Matching a wanted density within crystals of three elements

The aim is to find which of 12 crystals of three elements has a density of 5.16 g/cm³ to within 0.30 g/cm³. Candidates are taken one at a time and calculated with LDA in GPAW 26.7.0. The mean atomic mass is known beforehand for all candidates and is given in the following table.

| candidate | structure | mean atomic mass (u) |
|---|---|---|
| Ni2AgSn | Heusler | 85.99 |
| Hg4Te3Se | P-43m | 158.02 |
| Si3SnO8 | R3m | 27.58 |
| Al2Ge2O5 | P-3m1 | 31.02 |
| Al2BiAs | R3m | 84.47 |
| Mg2Cu3Au | R-3m | 72.70 |
| CdPbBi2 | P-4m2 | 184.39 |
| Mg6Sb3As | Cm | 58.60 |
| CaCuH3 | cubic perovskite | 21.33 |
| TiTaRh6 | Fm-3m | 105.78 |
| TiNiGe | half-Heusler | 59.73 |
| InAuTe2 | P3m1 | 141.75 |

For crystals of three elements, earlier calculations show that the density is mostly higher where the mean atomic mass is higher. We made use of this trend when choosing candidates.

The first candidate is CdPbBi2, and its density comes out as 10.84 g/cm³. Too high, so we move to a lower mean atomic mass. The candidate Al2BiAs has 84.47 u and gives 5.30 g/cm³. This is the crystal we were looking for, so the search ends here.